We looked for the biaxial strain in the (001) plane at which the volume per atom of Li2MnO3 (C2/m) comes to 7.63 Å³, give or take 0.04 Å³. All runs were done with LDA in VASP. Runs exist for -3, -1.5, 0, +1.5 and +3 % and for no other settings.

At 0 %, the first result is 7.78 Å³. So far the result is too high. We know that stretching a crystal usually gives it more volume, so the search moves to −3 %. That run gives 7.43 Å³.

Going by a straight line through the last two runs, the target should be at about −1.3 %. Running at the nearest setting, −1.5 %, gives 7.61 Å³. That counts as a match for the target, and the search ends here after three runs.